Matching a target band gap within crystals that contain nitrogen

This section searches 10 crystals that contain nitrogen for a band gap of 0.4 eV, with a tolerance of 0.1 eV. The band gap is calculated for each candidate in turn, with PW91 in GPAW.

The following values of mean nearest-neighbour distance come from earlier calculations on the candidates.

| candidate | structure | mean nearest-neighbour distance (Å) |
|---|---|---|
| ScGaN2 | P3m1 | 2.0199 |
| MoN | WC type | 2.1846 |
| In2SbN | P-4m2 | 2.4076 |
| ZrN | rock salt | 2.2915 |
| TaNbN2 | Imm2 | 2.2231 |
| ZrN | NiAs type | 2.2934 |
| ScInN2 | R-3m | 2.2807 |
| Ga6AsN5 | P31m | 2.0325 |
| AlBN2 | R3m | 1.6494 |
| HfTaCN | P3m1 | 2.2366 |

The choice is guided by a trend seen in earlier results for crystals that contain nitrogen: those with a larger mean nearest-neighbour distance mostly show a smaller band gap.

First, In2SbN is calculated. Its band gap is 0.0 eV. That is too low, so a crystal with a smaller mean nearest-neighbour distance comes next: ZrN (NiAs type), whose mean nearest-neighbour distance is 2.2934 Å. It gives 0.0 eV. Too low, so TaNbN2 is tried next, with a smaller mean nearest-neighbour distance of 2.2231 Å. Its result is 0.4 eV. With this result the target is met, and the search among the crystals is complete.